Among 12 films with (110) faces that contain gold, which one has a surface energy close to 0.958 J/m²? We accept anything within 0.040 J/m². Each run is a PBE calculation in Quantum ESPRESSO 7.5.

The table below lists the mean nearest-neighbour distance for each candidate. These values come from earlier calculations.

| candidate | crystal structure | film | mean nearest-neighbour distance (Å) |
|---|---|---|---|
| ZrMnInAu(110) | P4mm | 4.9 Å | 2.73 |
| Ni2AuIr(110) | Pmmm | 6.5 Å | 2.56 |
| Cd2CuAuPb2(110) | F222 | 7.1 Å | 2.77 |
| MnAlAu2(110) | Heusler | 6.8 Å | 2.76 |
| RbAu(110) | CsCl type | 11.9 Å | 3.57 |
| CrAu4(110) | I4/m | 13.8 Å | 2.83 |
| AgAu(110) | P4/mmm | 6.2 Å | 2.89 |
| CuAu(110) | P4/mmm | 10.1 Å | 2.71 |
| AuSn4(110) | Ccce | 8.7 Å | 2.85 |
| CsAu(110) | CsCl type | 9.3 Å | 3.74 |
| Au(110) | fcc | 13.2 Å | 2.87 |
| AuPd(110) | CsCl type | 6.8 Å | 2.78 |

Among films with (110) faces that contain gold, earlier results link the two properties. A larger mean nearest-neighbour distance mostly comes with a lower surface energy. That guides the next choice.

Take Cd2CuAuPb2(110) first. It gives 0.478 J/m².

The value is below the target. Next comes a crystal with a smaller mean nearest-neighbour distance: Ni2AuIr(110), at 2.56 Å. Its result is 1.561 J/m².

Use the last two results for a linear estimate. It gives a mean nearest-neighbour distance near 2.68 Å. The best match left is CuAu(110), at 2.71 Å, which gives 1.113 J/m².

Draw a straight line through the last two results. It puts the target at a mean nearest-neighbour distance of about 2.76 Å. Of the crystals left, MnAlAu2(110) comes nearest, at 2.76 Å. It gives 0.964 J/m².

This meets 0.958 J/m² within the tolerance. So the search has found its crystal.